### Finding the biaxial strain in the (010) plane that gives SnPbO3 (Amm2) a chosen minimum direct gap

The goal is the biaxial strain in the (010) plane at which SnPbO3 (Amm2) has a minimum direct gap of 3.33 eV, to within 0.03 eV. Each run uses HSE06 in VASP 6.6.1. Before these calculations, each structure was relaxed with PBE. The available settings are 0, +0.75, +1.5 and +2.25 %. No others can be computed.

The first run, at 0 %, gives 3.54 eV.

The result is too high, and the first run sat at the edge of the range. So only one direction is left. Running +0.75 % gives 3.33 eV. Close enough to the target of 3.33 eV. The search ends after two runs.